**Dependence of the estimated Vickers hardness of GaIn3P4 (Pm) on share of In replaced by Al**

For GaIn3P4 (Pm), the share of In replaced by Al was sought at which the estimated Vickers hardness equalled 5.3 GPa to within 0.1 GPa. The estimated Vickers hardness was calculated with PBEsol using the unnamed plane-wave code. Only the settings 0, 33.3, 66.7 and 100 % were accessible to the calculations.

The initial setting was 100 %, for which 6.9 GPa was obtained. Because the opening run sat at an extreme of the range and its result exceeded the target, the search continued from the one side left open. Setting 33.3 % was tried next and yielded 5.8 GPa. The last two results, joined by a straight line, pointed to roughly 3 %. Since 0 % was the nearest available setting, the run was made there, giving 5.3 GPa. The value was within the tolerance, so the search concluded after three runs.